The aim is to find the strain along [001] under uniaxial stress at which FeSn2 (I4/mcm) has a uniaxial stress of 1.1 GPa, within 0.1 GPa. Each run is a CHGNet 0.3.0 calculation in the chgnet package. A run can be set up at -2, -1, +1 and +2 %, but not at any other setting.

A first run at +1 % gives 0.6 GPa. So far the result is too low. It is known that more stretching needs more tensile stress. This points to +2 % as the next setting, which gives 1.1 GPa. That lies within the tolerance around the target of 1.1 GPa. The search stops here.